Which of the crystals that contain vanadium has the wanted transverse speed of sound?

We look for a transverse speed of sound of 4.2 km/s, to within 0.1 km/s, among 15 crystals that contain vanadium, calculating the candidates one by one with SevenNet-l3i5 in SevenNet 0.13.0. The following table summarises what earlier calculations tell us about the volume per atom of each candidate.

\begin{tabular}{lrr}
\hline
candidate & structure & volume per atom (Å³) \\
\hline
HfVCN & R3m & 10.46 \\
ZrVC & R3m & 13.96 \\
Ti3V3Al2C4 & P3m1 & 11.89 \\
Ta2NbV2C5 & Immm & 10.57 \\
Ti2VCN2 & I4mm & 9.52 \\
VC & rock salt & 9.01 \\
Ta3VCN3 & P3m1 & 10.55 \\
Ta4VN5 & I4/m & 10.54 \\
VMo2C3 & P-6m2 & 10.07 \\
Ti3VMn4B4 & Amm2 & 9.97 \\
Hf3VO8 & C2/m & 12.11 \\
VWC & P3m1 & 11.95 \\
VCoSi & half-Heusler & 13.47 \\
HfVCN & P3m1 & 10.56 \\
TiV3Mn4B4 & Amm2 & 9.72 \\
\hline
\end{tabular}

For crystals that contain vanadium, earlier results suggest that the transverse speed of sound is mostly lower where the volume per atom is larger. We let this guide the search.

Starting with VWC, we get 2.8 km/s.

The value is too low. TiV3Mn4B4 has a smaller volume per atom, namely 9.72 Å³, so it comes next, giving 4.3 km/s.

So TiV3Mn4B4 is the crystal we were looking for, with 4.3 km/s, found after two runs.